The goal is a phonon-limited hole mobility at 300 K of 97.47 cm²/(V s) for CaTe (rock salt), within 3.00 cm²/(V s), by adjusting the biaxial strain in the (111) plane. The runs below were done with PBEsol in Quantum ESPRESSO 7.5. The mobility also draws on other calculations: HSE06 bands from VASP, and GGA electron–phonon couplings from Quantum ESPRESSO. The set of settings is fixed at -3, -2, -1 and 0 %, and runs outside that set are not possible.

The first run, at 0 %, gives 77.32 cm²/(V s).

The first run used a setting at one end of the range, and its value came out too low. That leaves only the settings on one side, so the next run uses -2 %. It gives 116.95 cm²/(V s).

The linear estimate from the last two runs is about -1.0 %. The nearest setting I can use is -1 %, and it gives 95.84 cm²/(V s).

This result is close enough to 97.47 cm²/(V s), and the search ends after three runs.

The full list of runs, in the order they were carried out, is below.

| strain (%) | hole mobility at 300 K (cm²/(V s)) |
|---|---|
| 0 | 77.32 |
| -2 | 116.95 |
| -1 | 95.84 |